# Solving for biaxial strain in the (0001) plane: the mean nearest-neighbour distance of SnSeS (P3m1)

Which biaxial strain in the (0001) plane yields a mean nearest-neighbour distance of 2.6437 Å (within 0.0006 Å) for SnSeS (P3m1)? We answer with CHGNet 0.3.0+D3(BJ) calculations in the chgnet package. The set of possible settings consists of -2.4, -1.2, 0 and +1.2 % and nothing in between.

We start at +1.2 % and obtain 2.6481 Å.

We know that stretching a crystal usually moves its atoms apart. With the current value too high, this points to 0 %, which yields 2.6441 Å.

The result meets the target 2.6437 Å within the tolerance, and we stop here after two runs.